The aim is a mean nearest-neighbour distance of 2.6797 Å for GaAgHg2Te4 (I-42m), within 0.0006 Å, by changing the biaxial strain in the (001) plane. Each setting was calculated with PBEsol+D3(BJ), using SIESTA 5.4.2. Since the calculations can only be done at -2.25, -1.5, -0.75 and 0 %, the question really comes down to which of these settings gets closest.

At −2.25 %, the starting point, the result is 2.6719 Å. The current result is too low, and stretching a crystal usually moves its atoms apart. Putting those two together, the next setting to try was −1.5 %. It gave 2.6755 Å. If the value changed linearly, the target would be reached near −0.63 %. So the next run is at −0.75 %, the nearest setting available, giving 2.6794 Å. Since this is within the tolerance, the search is finished, with three runs in total.